Which biaxial strain in the (010) plane gives the target in-plane stress for VW2MoSi8 (P2/m)

Using UPET with PET-MAD-S 1.6, I looked for the biaxial strain in the (010) plane at which the in-plane stress of VW2MoSi8 (P2/m) came to 5.36 GPa, allowing a deviation of 1.00 GPa. Runs were possible at -2, -1, +1 and +2 % and at no other settings.

Starting at +2 %, I got 9.03 GPa. The result so far was too high, and more stretching needs more tensile stress. That pointed to -1 % as the next setting, which gave -5.52 GPa.

From a linear estimate based on the last two runs, the target lay at about +1.2 %. I used +1 %, the nearest setting available, and got 4.75 GPa. The result was within the tolerance, which ended the search after three runs.